**Finding a crystal with the right refractive index among crystals that contain sulfur**

The question here is which of 13 crystals that contain sulfur has a refractive index of 2.751, within 0.030. We calculate the refractive index one candidate at a time with r2SCAN+D3(BJ)-ATM in the unnamed code. We took the structures as relaxed with r2SCAN and did not relax them again.

From earlier calculations, we already know the band gap of each candidate:

| candidate | structure | band gap (eV) |
|---|---|---|
| ScCuS2 | I-42d | 1.3 |
| Na4SeSO8 | F222 | 4.6 |
| Sc2S3 | C2/m | 1.4 |
| Ga2TeSeS | Cc | 2.3 |
| BaZnSO | Cmcm | 2.7 |
| GaCd2AgS4 | I-42m | 1.5 |
| LaNbS4 | I4_1/a | 1.6 |
| Ga2InAg3S6 | C2/m | 1.4 |
| Zn2SeS | I-42d | 2.2 |
| BaCdSO | Cmcm | 2.2 |
| CuCSN | P6_3mc | 2.2 |
| Ga2TeS2 | I4_1md | 2.5 |
| CuAg2C3S3N3 | Cm | 2.4 |

For crystals that contain sulfur, earlier results suggest that a larger band gap mostly goes with a lower refractive index. That tells us which candidate to try.

Starting with Sc2S3, the refractive index is 2.675.

As the result falls short of the target, ScCuS2, with a smaller band gap of 1.3 eV, is calculated next and gives 2.748.

That settles it: this is the crystal we were looking for, found after two runs.